**Reaching a target uniaxial stress in AlGa3P4 (P3m1) by adjusting the strain along [0001] under uniaxial stress**

At what strain along [0001] under uniaxial stress does the uniaxial stress of AlGa3P4 (P3m1) come to 1.805 GPa, within 0.300 GPa? Calculations with MACE-MPA-0 in MACE 0.3.16 answer this. The available settings are limited to -2, -1, +1 and +2 %.

The first run, at +2 %, gives 3.248 GPa.

Our current value is too high, and more stretching needs more tensile stress. The search therefore moves to +1 %, which gives 1.663 GPa.

The result is close enough to the target, so we are done after two runs.